**A target Young's modulus among crystals of space group Cm**

Among 10 crystals of space group Cm, which one reaches a Young's modulus of 78.2 GPa within 4.0 GPa? The Young's modulus is calculated for a single candidate at a time, using MACE-MPA-0 in MACE 0.3.16. Earlier calculations provide the volume per atom of every candidate. We collect them in the following table.

```
candidate       volume per atom (Å³)
Si7GeSn2                       23.31
Al8In2Sb2As3P5                 24.00
Al2Ga2InAs2P3                  22.89
Al2InBAs4                      22.64
Sc3InO6                        12.69
Ta5WN3                         13.38
Ge2B12C                         9.38
AlGaIn6Te7S                    32.97
Ca5CdO6                        16.62
In2GeSnO7                      14.33
```

For crystals of space group Cm, earlier results suggest that the Young's modulus is mostly lower where the volume per atom is larger. We let this guide the search.

1. The first candidate is Ge2B12C, and its Young's modulus comes out as 177.2 GPa.
2. To bring the result down, we choose Ca5CdO6, whose volume per atom is larger at 16.62 Å³. The calculation gives 78.4 GPa.

Its value matches the target of 78.2 GPa within the tolerance, so this is the crystal the search was meant to find.